To find the biaxial strain in the (001) plane that brings the in-plane stress of ZrHf2CN2 (C2) to 4.194 GPa (tolerance 0.900 GPa), we ran a series of SevenNet-0 calculations in SevenNet 0.13.0. Within this study, runs can be made at -2.4, -1.2, +1.2 and +2.4 % and at no other setting.

The first run, at −1.2 %, gives −4.660 GPa.

At this stage the result was too low. It is known that more stretching needs more tensile stress, so +2.4 % was chosen next, giving 8.360 GPa.

The linear estimate from the last two runs is about +1.2 %. Choosing the nearest setting, +1.2 %, gives 4.316 GPa.

Since this result is within the tolerance, no further runs were needed. In total, the search took three runs.